Calculations with PBE in VASP were made, one candidate at a time, to find which of 8 crystals of space group P-31c that contain fluorine had a lattice parameter a of 4.952 Å within 0.020 Å.

The mean atomic mass of each candidate was already known and is listed below.

\begin{tabular}{lr}
\hline
candidate & mean atomic mass (u) \\
\hline
Li2MnF6 & 20 \\
LiZnAlF6 & 24 \\
CaLiInF6 & 31 \\
CaLiGaF6 & 26 \\
BaLiGaF6 & 36 \\
SrLiAlF6 & 26 \\
LiMgAlF6 & 19 \\
CaLiAlF6 & 21 \\
\hline
\end{tabular}

The choice was guided by earlier results for crystals of space group P-31c that contain fluorine, in which a higher mean atomic mass mostly went with a larger lattice parameter a.

First, BaLiGaF6 was calculated: 5.326 Å. Being too high, the result pointed to a lower mean atomic mass. LiZnAlF6 (24 u) was calculated next and gave 4.950 Å. The crystal sought had been found, after two runs.